Searching germanium vacancies in crystals that contain germanium for a target defect formation energy

The aim is to find, among 14 germanium vacancies in crystals that contain germanium, a crystal whose defect formation energy is 3.629 eV within 0.300 eV. We use PBEsol in the unnamed code and calculate one candidate at a time.

The table below lists the outward shift of the neighbours of each candidate, taken from earlier calculations.

| candidate | crystal structure | defect | mean outward shift of neighbours (Å) |
|---|---|---|---|
| SiGe | R3m | Ge vacancy (next to 1 Ge and 3 Si), +0.5% biaxial strain in the (0001) plane, cell of 31 atoms | -0.2 |
| ZnGeO3 | R-3 | Ge vacancy, cell of 39 atoms | 0.2 |
| SiGe7 | P3m1 | Ge vacancy (site 3 of 7), cell of 71 atoms | -0.4 |
| Ge3N4 | Fd-3m | Ge vacancy (4-fold site), cell of 27 atoms | 0.3 |
| Si3Ge5Sn2 | Imm2 | Ge vacancy (site 2 of 3), cell of 29 atoms | -0.5 |
| Si11Ge3 | Cm | Ge vacancy (site 2 of 3), cell of 55 atoms | -0.4 |
| Si3Ge4C | R3m | Ge vacancy (site 4 of 4), cell of 31 atoms | -0.4 |
| Ge11Pb | P3m1 | Ge vacancy (site 5 of 11), cell of 47 atoms | -0.3 |
| LaRhGe3 | Fmm2 | Ge vacancy (4-fold site), +1.2% biaxial strain in the (110) plane, cell of 24 atoms | 0.0 |
| Ge9Sn | R3m | Ge vacancy (site 3 of 9), cell of 29 atoms | -0.5 |
| Si3Ge7C4 | R3m | Ge vacancy (site 3 of 7), cell of 41 atoms | 0.4 |
| GeSnAsP | Cm | Ge vacancy, cell of 35 atoms | 0.1 |
| Ge2Sn3C | P3m1 | Ge vacancy (site 2 of 2), cell of 23 atoms | -0.4 |
| Si3Ge3N8 | C2 | Ge vacancy (site 1 of 2), cell of 27 atoms | 0.0 |

Earlier results for germanium vacancies in crystals that contain germanium show that those with a larger outward shift of the neighbours mostly have a higher defect formation energy. This guides the choice of candidates. Our first choice is the Ge vacancy in SiGe7, with a result of 2.132 eV. Too low, so we pick a larger outward shift of the neighbours. For the Ge vacancy in Ge11Pb, with -0.3 Å, we get 2.114 eV. This goes against the rule of thumb, since the Ge vacancy in Ge11Pb moved away from the target. The outward shift of the neighbours is clearly not the only factor, and the search goes on. Since the value is too low, we move to the Ge vacancy in SiGe, which has a larger outward shift of the neighbours (-0.2 Å). The result is 3.443 eV. So this is the crystal that matches the target of 3.629 eV, and the search ends.